# Matching a target net spin moment per atom within crystals that contain iron

Candidates from 11 crystals that contain iron are calculated one by one with PBE in VASP until one has a net spin moment per atom of 0.50 μB within 0.06 μB. Previously calculated densities of states near the Fermi level of the candidates are given in the table below.

| candidate | DOS within 0.2 eV of the Fermi level (states/eV per atom) |
|---|---|
| MnFeNi2 (I-4m2) | 0.76 |
| Fe2CoNiB2 (Fmm2) | 0.93 |
| FeCo7 (Cmm2) | 0.88 |
| Fe4Ni (I4/m) | 0.88 |
| Mn3Fe5 (Im-3m) | 1.18 |
| ZrInFeAu (P4mm) | 0.51 |
| ZrTiFe2H2 (Amm2) | 0.77 |
| FeCo3B2 (Fmm2) | 0.99 |
| FeSe (wurtzite) | 1.91 |
| FeIrBi2O6 (P4mm) | 0.45 |
| FeAgSnSb (Pmn2_1) | 0.81 |

Previous results for crystals that contain iron link a higher density of states near the Fermi level mostly to a larger net spin moment per atom, and the choice is based on this.

For the first candidate, Fe4Ni, the net spin moment per atom is 2.22 μB. The value exceeds the target, so FeIrBi2O6, with a lower density of states near the Fermi level of 0.45 states/eV per atom, comes next and gives 0.47 μB. It is thus the crystal sought, identified after two runs.